At which share of Ge replaced by Si does the lattice parameter b of MgGeN2 (Pna2_1) come to 6.660 Å, to within 0.008 Å? Calculations with PBE in VASP are used to find out. Only the settings 0, 25, 50, 75 and 100 % can be run.

Run 1 at 75 % gives 6.537 Å. This is below the target. Since one run does not show which direction to take, a second run is made at 50 %. It gives 6.573 Å.

The target has not yet been reached in this direction, and 25 % is tried next. The result is 6.620 Å. A linear estimate from the last two points puts the target near 4 %. The run at 0 %, the closest available setting, gives 6.659 Å. The result is within the tolerance, so no further runs are needed. Total: four runs.